**Which of the single layers has the wanted ionisation energy**

The question was which of 9 single layers had an ionisation energy of 8.924 eV, within 0.100 eV. We calculated the ionisation energy one candidate at a time, with HSE06 in the unnamed plane-wave code. The crystal structures had been relaxed with PBE before these calculations.

We started from earlier results. The table gives the band gap for each candidate.

| candidate | band gap (eV) |
|---|---|
| Hf4PtTeSeS8 | 0.725 |
| AlN | 4.003 |
| GaN | 3.406 |
| ZnSn2O3 | 2.973 |
| Hf4PtSe2S8 | 1.720 |
| MnZnCl4 | 4.583 |
| GaAl3N4 | 3.907 |
| MgZnCl4 | 6.043 |
| Sc2SnTe4 | 1.110 |

Earlier results for single layers showed a pattern. Those with a larger band gap mostly had a higher ionisation energy. This guided the choice.

GaN was calculated first. The ionisation energy was 6.001 eV.

This was too low. We picked MnZnCl4, with a larger band gap of 4.583 eV. The result was 7.916 eV.

Below the target. A crystal with a larger band gap was needed. We took MgZnCl4 (6.043 eV), which gave 8.965 eV.

That result lay within the tolerance. This was the crystal looked for, found after three runs.